The task is to identify, among 11 point defects in crystals that contain arsenic, a crystal whose change in volume per atom equals 4.2 % within 0.2 %. Calculations are performed with PET-OMat-S+D3(BJ) in UPET 0.3.1 for one candidate at a time. The table below gives, for each candidate, the distance to the site's neighbours obtained in earlier calculations.

```
candidate,crystal structure,defect,mean distance to neighbours (Å)
As2S3,C2/m,"Si-doped, cell of 30 atoms",2.3325
AlGa2As3,P3m1,16.7% Bi,2.6835
AlInSbAs,P3m1,25% Te,2.8391
GaAlAs2,P3m1,"Be-doped, cell of 48 atoms",2.2849
Ta2Nb2AsP3,C2,"Sn-doped, cell of 32 atoms",2.6773
Ga6As5P,P3m1,"Zn-doped, cell of 36 atoms",2.4184
Al3As2P,I-4m2,"Zn-doped, cell of 30 atoms",2.4079
RbKAs2F12,P-1,"Si-doped, cell of 32 atoms",1.7103
Al2Ga4Sb5As,P3m1,"Te-doped, cell of 48 atoms",2.7402
AlGaSbAs,Pmm2,"12.5% Ti, −3% biaxial strain in the (001) plane",2.5717
Al4SbAs3,Cm,"Si-doped, +1.2% biaxial strain in the (10-10) plane, cell of 32 atoms",2.5094
```

For point defects in crystals that contain arsenic, earlier results indicate that a larger distance to the site's neighbours mostly comes with a larger change in volume per atom, so the next candidate is picked accordingly.

1. The calculation for Sn-doped Ta2Nb2AsP3, the first candidate, yields 1.5 %.
2. The result is below the target, so we continue with AlInSbAs with 25% Te, a candidate with a larger distance to the site's neighbours (2.8391 Å), and obtain 4.2 %.

Since the value falls inside the tolerance, the search ends here with this crystal as the one sought.